### Tuning the volume per atom of CaMn2Sb2 (P-3m1) by pressure

The question is at which pressure the volume per atom of CaMn2Sb2 (P-3m1) comes to 23.672 Å³ to within 0.100 Å³. It is answered by calculations with PBE in VASP 6.6.1. Only the settings 0, 2, 4 and 6 GPa are available for the calculations.

Starting at 0 GPa, the calculation yields 25.701 Å³. At this stage the result is too high, and pressure lowers the volume per atom. Setting 4 GPa is therefore run next. It gives 23.717 Å³. This is within the tolerance, and the search ends.